The target is a lattice parameter a of 3.1714 Å for W (bcc), with a tolerance of 0.0010 Å. The pressure is varied between runs, each calculated with PBE+rVV10L in VASP 6.6.1. At settings other than 0, 2, 4 and 6 GPa, no runs could be done.

The calculation at 0 GPa serves as a starting point and gives 3.1783 Å. It is known that pressure usually shortens the lattice parameters. With the current value too high, the search therefore moves to 4 GPa, where the result is 3.1652 Å. By a linear estimate based on the last two runs, the target lies at about 2.1 GPa. The next run is therefore at 2 GPa, with the result 3.1716 Å. This result is close enough to the target of 3.1714 Å, so the search stops here, after three runs in total.